**Ga4Se3S (R3m): setting the minimum direct gap by adjusting the biaxial strain in the (0001) plane**

The question was at which biaxial strain in the (0001) plane the minimum direct gap of Ga4Se3S (R3m) reaches 0.89 eV, to within 0.03 eV. I've tried to answer it with BLYP+D3(BJ) calculations in SIESTA 5.4.2. The calculations can only be run at -1.6, -0.8, 0, +0.8 and +1.6 %.

To begin with I did a run at 0 % and got 0.54 eV. Too low, then, though from one point there's no telling which way to go. I therefore did a second run at −1.6 %, which came out at 0.88 eV. That falls within the tolerance, so no further runs were needed.